## Finding the strain along [001] under uniaxial stress at which Al6AsP5 (Cm) reaches a target transverse strain

This search varies the strain along [001] under uniaxial stress for Al6AsP5 (Cm) until its transverse strain comes within 0.05 % of −0.51 %. Each run uses PET-MAD-S 1.6 in UPET. Runs are possible only at -2, -1, +1 and +2 %.

The first try uses −2 % and yields 0.47 %. The current result is too high. It is known that a crystal that is stretched in one direction usually shrinks across it. This points to +1 %, which gives −0.26 %. A straight line through the last two runs reaches the target near +2.0 %. The nearest available setting is +2 %, which gives −0.49 %. This meets the target of −0.51 % within the tolerance, and the search stops.